## Tuning of SiGe5 (I-4m2) toward a target density by means of the pressure

For SiGe5 (I-4m2), the pressure is sought at which a density of 5.06 g/cm³ is obtained, with a tolerance of 0.01 g/cm³. All runs were carried out with Tersoff in LAMMPS 22 Jul 2025. The set of settings for which runs are possible is limited to 0, 1.5, 3 and 4.5 GPa.

At 0 GPa, a value of 4.89 g/cm³ is obtained.

It is known that pressure raises the density. With the value so far too low, 3 GPa was therefore calculated next, giving 5.06 g/cm³.

The target value, 5.06 g/cm³, is thus reached within the tolerance, and the search was stopped.